## Finding the pressure that gives ZnHgSeS (R3m) a chosen density

For ZnHgSeS (R3m), we look for the pressure that gives a density of 6.65 g/cm³ within 0.02 g/cm³. The density is calculated with SevenNet-l3i5+D3(BJ), using SevenNet. Only the following settings can be used in a run: 0, 1, 2 and 4 GPa.

We start at 4 GPa. The result is 6.89 g/cm³.

At this point the result is too high. It is known that pressure raises the density. Applying this, the next setting is 1 GPa, and the run gives 6.59 g/cm³.

The linear estimate from the last two runs is about 1.6 GPa. At 2 GPa, the nearest available setting, the result is 6.70 g/cm³.

No available setting meets the tolerance. The settings 1 GPa and 2 GPa are neighbours, and the target of 6.65 g/cm³ falls between their results. Of these, 2 GPa comes closest, with 6.70 g/cm³. Linear interpolation between them places the target at about 1.5 GPa.

Here are all the runs from the steps above, in the order in which they were made.

| pressure (GPa) | density (g/cm³) |
|---|---|
| 4 | 6.89 |
| 1 | 6.59 |
| 2 | 6.70 |